Screening crystals that contain magnesium for a given density

The aim here is to find, among 9 crystals that contain magnesium, one with a density of 4.7 g/cm³ to within 0.1 g/cm³. Each candidate is calculated in turn using PET-OMAD-S in UPET. The candidates and their known mean atomic mass are as follows.

<table>
<tr><th>candidate</th><th>mean atomic mass (u)</th></tr>
<tr><td>MgZn2O3 (C2)</td><td>33.8</td></tr>
<tr><td>MgSiAs2 (I-42d)</td><td>50.6</td></tr>
<tr><td>Mg2SiGeN4 (Pc)</td><td>25.7</td></tr>
<tr><td>MgSiN2 (P3m1)</td><td>20.1</td></tr>
<tr><td>Mg2ZnS3 (I-4m2)</td><td>35.0</td></tr>
<tr><td>Mg4CdSe5 (I-4m2)</td><td>60.4</td></tr>
<tr><td>Mg2CdAsP (Pmm2)</td><td>53.4</td></tr>
<tr><td>MgAuPt4 (P-6)</td><td>166.9</td></tr>
<tr><td>MgZn2TeSe2 (P3m1)</td><td>73.4</td></tr>
</table>

For crystals that contain magnesium, a higher mean atomic mass has mostly gone along with a higher density in earlier results. That trend guides which candidate to try.

The first candidate is MgSiAs2, with a density of 3.6 g/cm³. With the result below the target, we try Mg4CdSe5, whose mean atomic mass of 60.4 u is higher. Its result is 3.8 g/cm³. The last result is too low, which points to a crystal with a higher mean atomic mass. For MgZn2TeSe2, with 73.4 u, we get 4.8 g/cm³. So this crystal is the one sought, found in three runs.